### Searching crystals of space group R32 for a given minimum direct gap

Task: among 13 crystals of space group R32, identify one whose minimum direct gap is 2.833 eV to within 0.100 eV. The minimum direct gap is obtained with PBE calculations in Quantum ESPRESSO 7.5, one crystal at a time. From earlier calculations, the mean nearest-neighbour distances of the candidates are as follows.

```
candidate,mean nearest-neighbour distance (Å)
AlGaS3,2.4062
Sc2AlBiO6,1.9662
SrSc2ZrO6,2.0547
LaSc3B4O12,1.5427
MgSiO3,1.8538
Sc2PbB2O7,1.6121
YScAl2O6,1.9479
MgZrAl2O6,1.9265
BaSc2B2O7,1.6249
BaSc2HfO6,2.0705
BaZrAl2O6,2.0166
YAlO3,2.0268
AlInS3,2.4737
```

We are guided by earlier results for crystals of space group R32: where the mean nearest-neighbour distance is larger, the minimum direct gap is mostly smaller.

Starting with AlGaS3, the calculated minimum direct gap is 1.509 eV. Too low. We therefore take SrSc2ZrO6, whose mean nearest-neighbour distance is smaller (2.0547 Å), and obtain 3.150 eV. From the last two results, a straight line places the target at about 2.1226 Å in mean nearest-neighbour distance. We take BaSc2HfO6 (2.0705 Å) and obtain 2.853 eV. Result: BaSc2HfO6 gives 2.853 eV, which meets the target. Three runs were needed in all.